The problem is to find the strain along [001] under uniaxial stress at which the maximum atomic spin moment of Mn2Fe3Ni3Pt4 (Amm2) reaches 3.39 μB, within 0.01 μB. Calculations with PBE in VASP are used to answer it. Runs may be carried out at -3, -1.5, 0, +1.5 and +3 %, and at no other settings.

We begin at 0 %, which yields 3.35 μB. Because the value is too low and its dependence on the setting is not yet known, a second run follows at +3 %. It gives 3.39 μB. The result therefore meets the target within the tolerance. In total, two runs were needed.